**Setting the band gap of Ga4InP5 (Imm2) through the strain along [100] under uniaxial stress**

The target is a band gap of 0.92 eV for Ga4InP5 (Imm2), with a tolerance of 0.01 eV. The strain along [100] under uniaxial stress is varied between runs, each calculated with PBE in CP2K. At settings other than 0, +1.5, +3 and +4.5 %, no runs could be done.

The first run, at 0 %, gives 1.14 eV. The first run was made at one end of the available range of settings, and its value was too high. Only settings on one side therefore remain, and the next run, at +1.5 %, gives 1.13 eV. Since the result moved toward the target without reaching it, the next run is made further on, at +4.5 %. It yields 0.92 eV. Since this value satisfies the tolerance, the search terminates after three runs.